Goal: find the pressure that brings the mean nearest-neighbour distance of Cd5TeSeS3 (Imm2) to 2.5595 Å, give or take 0.0050 Å. Method: vdW-DF, code: SIESTA. The setup allows runs at 0, 2, 4, 6 and 8 GPa and at nothing in between.

At 0 GPa the result is 2.6511 Å. Our last value was too high, and since pressure usually brings the atoms closer together, we know where to look next. The run at 2 GPa gives 2.6166 Å.

Drawing a straight line through the last two points puts the target near 5.3 GPa. So we go to 6 GPa, which gives 2.5625 Å. This is close enough to the target of 2.5595 Å, and the search stops after three runs.